# Screening crystals that contain arsenic for a wanted c-axis lattice thermal conductivity at 300 K

The question for this entry: which of 9 crystals that contain arsenic has a c-axis lattice thermal conductivity at 300 K of 6.76 W/(m K), within 0.30 W/(m K)? We calculate the c-axis lattice thermal conductivity at 300 K with PBEsol in the unnamed plane-wave code, one candidate at a time. Earlier calculations give the Debye temperature for each candidate, as listed below.

```
candidate	elastic Debye temperature (K)
Zn2GeSnAs4 (I-4)	293.7
Ga2SbAs (P3m1)	283.7
CdSiAs2 (I-42d)	292.0
Al6Sb2AsP3 (P3m1)	385.4
B5SbAs3P (R3m)	658.0
CdSnAs2 (I-42d)	225.5
CdPbAs2 (I-42d)	182.8
Ga5InAs6 (P3m1)	304.4
CdGeAs2 (I-42d)	258.2
```

Earlier results tell us that for crystals that contain arsenic, the c-axis lattice thermal conductivity at 300 K is mostly higher when the Debye temperature is higher. That guides the choice here.

We begin with B5SbAs3P and obtain 86.81 W/(m K). That is too high, so next we take a crystal with a lower Debye temperature: CdSnAs2, whose Debye temperature is 225.5 K. It gives 7.94 W/(m K). Drawing a straight line through the last two points, we expect the target near a Debye temperature of 219.0 K. So we take CdPbAs2 (182.8 K) and get 6.91 W/(m K). That meets the target of 6.76 W/(m K) within the tolerance, and the search stops here.